# Adjustment of the volume per atom of GaIn2Sb3 (Imm2) by strain along [100] under uniaxial stress

The aim is to determine the strain along [100] under uniaxial stress for which GaIn2Sb3 (Imm2) attains a volume per atom of 32.673 Å³, within a tolerance of 0.020 Å³. The calculations are carried out in the unnamed code with PBEsol. Calculations are available only at the following settings: 0, +1.2, +2.4 and +3.6 %.

The initial setting is 0 %, and the corresponding result is 32.519 Å³. So far the result is too low. It is known that stretching a crystal usually gives it more volume. The search therefore moves to +1.2 %, which yields 32.673 Å³. With this result inside the tolerance, the search is complete after two runs.